### A target formation energy among crystals of space group Pmma

Which of 11 crystals of space group Pmma reaches a formation energy of -1.6758 eV/atom, within 0.1000 eV/atom? r2SCAN calculations in VASP test one candidate at a time. The mean nearest-neighbour distance of every candidate is known from earlier calculations and listed below.

| candidate | mean nearest-neighbour distance (Å) |
|---|---|
| ZrPtSi2 | 2.55 |
| SrGaSi | 2.70 |
| AgHgSI | 2.59 |
| AgW | 2.69 |
| Sr2SiGeO6 | 2.00 |
| RhW | 2.71 |
| CdHgSn2Se2 | 2.84 |
| CoMo | 2.57 |
| LuInCo2 | 2.57 |
| NbRh | 2.74 |
| LuHfNO2 | 2.07 |

Among crystals of space group Pmma, those whose mean nearest-neighbour distance is larger have mostly shown a higher formation energy in earlier results. The search uses this as a guide.

First up is LuInCo2, at -0.3001 eV/atom.

To come down, the next choice is LuHfNO2, whose mean nearest-neighbour distance of 2.07 Å is smaller. It gives -2.7500 eV/atom.

To go up, the next choice is ZrPtSi2, whose mean nearest-neighbour distance of 2.55 Å is larger. It gives -0.6926 eV/atom.

Search closed without a match. The results so far and the search rule place the wanted crystal at a mean nearest-neighbour distance between 2.07 Å and 2.55 Å, but none of the untried candidates falls in that range. The closest result was that of ZrPtSi2, at -0.6926 eV/atom.